Matching a wanted shear modulus within a set of crystals that contain nitrogen

Among 13 crystals that contain nitrogen, we look for one with a shear modulus of 32 GPa, to within 5 GPa. Each candidate is calculated in turn with PET-OMat-S, using UPET. The following table lists the formation energy for each candidate, taken from earlier calculations.

| candidate | structure | formation energy (eV/atom) |
|---|---|---|
| Li2AgN | P4/mmm | -0.1612 |
| ScGaIn3N5 | R3m | -0.3673 |
| Al4As2PN | Cm | -0.5673 |
| TiMoCN | P4/mmm | -0.6532 |
| Sc3InN4 | P4/mmm | -1.3837 |
| HfTi3C3N | R3m | -1.1358 |
| Ta6CN2 | P-31c | -0.8541 |
| Nb2CrN3 | P-6m2 | -0.8652 |
| HgSnN2 | P3m1 | 0.6745 |
| YAlIn2N4 | C2/m | -0.5011 |
| Sc7GaN8 | P2/m | -1.7128 |
| Ga2In2As3N | Pm | -0.0859 |
| AlGa2B3N6 | Cm | -0.6474 |

Earlier results for crystals that contain nitrogen show that those with a higher formation energy mostly have a lower shear modulus, and this guides the choice.

1. The first candidate is Nb2CrN3, and its shear modulus comes out as 157 GPa.
2. The result exceeds the target. Next comes HgSnN2, with a higher formation energy of 0.6745 eV/atom, and it gives 34 GPa.

That matches the target of 32 GPa, so this crystal is the one sought.